**Effect of strain along [0001] under uniaxial stress on the volume per atom of GaBO3 (R-3c)**

Target: a volume per atom of 8.53 Å³ for GaBO3 (R-3c), within 0.01 Å³. Setting varied: strain along [0001] under uniaxial stress. Method: PBEsol in VASP. Keep in mind that the calculations are available at -1.6, -0.8, 0, +0.8 and +1.6 % and at no other settings.

We start at 0 %. This gives 8.62 Å³. At this point the result is too high. It is known that stretching a crystal usually gives it more volume. Following that, the next run uses -1.6 %, and the value there is 8.53 Å³. This is acceptably close to the target of 8.53 Å³, so the search is complete.